Which of 10 crystals of space group Imm2 has a degree of spin polarisation near the Fermi level of 54.2 %, within 2.0 %? The degree of spin polarisation near the Fermi level is calculated for one candidate at a time. The calculations use LDA in FLEUR. The geometries were not relaxed in this step. They had been relaxed with PBEsol before. The table lists the mean atomic mass of each candidate. These values are already known.

```
candidate  mean atomic mass (u)
NbCrWN3                    61.8
TaNbCrN3                   61.3
CoNi2Pt2                  113.3
CoAg3                      95.6
FeCoPt                    103.3
Ni2PdPt2                  122.8
CrW2CN2                    76.6
HfTiCrN3                   53.4
CoNiPt                    104.2
CoCuAg                     76.8
```

Earlier results for crystals of space group Imm2 show a trend. Those with a higher mean atomic mass mostly have a higher degree of spin polarisation near the Fermi level. This guides the choice.

1. The first candidate is CrW2CN2. Its degree of spin polarisation near the Fermi level comes out at 22.8 %.
2. The value falls short. So the search moves to a higher mean atomic mass. Next is CoNi2Pt2, with 113.3 u. It yields 55.0 %.

This is the crystal we were looking for.